# Finding the strain along [0001] under uniaxial stress that gives Si5Ge3Sn2 (R3m) a chosen uniaxial stress

The question is which strain along [0001] under uniaxial stress brings the uniaxial stress of Si5Ge3Sn2 (R3m) to 1.682 GPa, within 0.300 GPa. Runs with PBEsol in Quantum ESPRESSO are used to find it. Only the settings -2.4, -1.2, +1.2 and +2.4 % are accessible in the calculations.

At -1.2 %, the result is -1.680 GPa. It is known that more stretching needs more tensile stress. With the current value too low, this fixes the side on which the next setting lies. The run at +2.4 % gave 3.146 GPa. Drawing a straight line through the last two points places the target near +1.3 %. At +1.2 %, the nearest setting, the result is 1.584 GPa. With this result, the target of 1.682 GPa is met within the tolerance. The search is complete.